An elastic constant C11 of 394.7 GPa, within 10.0 GPa, is sought among 10 crystals of space group R3m. The elastic constant C11 of each candidate is obtained separately from a PET-MAD-S 1.6 calculation in UPET.

Earlier calculations give the volume per atom of each candidate, as listed in the table below.

```
candidate,volume per atom (Å³)
ZrHf2Ti2N5,10.9
TaWCN,10.8
CdZnS2,22.4
Hg5Se4S,29.1
Y2ClF,23.8
Tl3SbTe3,37.2
AlInAs2,25.6
Ga4InSb3As2,27.6
ZnSiAsP,20.4
ZrHf2PC,17.3
```

The choice is guided by earlier results for crystals of space group R3m, in which the elastic constant C11 mostly falls as the volume per atom rises. The search opens with Ga4InSb3As2, for which the result is 92.9 GPa. That is too low, so a crystal with a smaller volume per atom is chosen next: TaWCN, whose volume per atom is 10.8 Å³. It gives 416.8 GPa. Following a straight line through the last two results, the target should lie at a volume per atom of about 11.9 Å³. The nearest candidate still available is ZrHf2Ti2N5, with 10.9 Å³, and it gives 401.2 GPa. This meets the target of 394.7 GPa within the tolerance, so this crystal is the match, after three runs.